The strain along [010] under uniaxial stress is sought at which the uniaxial stress of Zr6HfTiN8 (P2/m) comes to 8.429 GPa, within 0.900 GPa. The uniaxial stress is calculated with SevenNet-l3i5 in SevenNet 0.13.0. Only the settings -3, -1.5, +1.5 and +3 % are available for calculation.

Starting at -1.5 %: -4.539 GPa.

It is known that more stretching needs more tensile stress. With the value too low, the search moves to +3 %, which gives 8.219 GPa.

This is within the tolerance, and the search ends.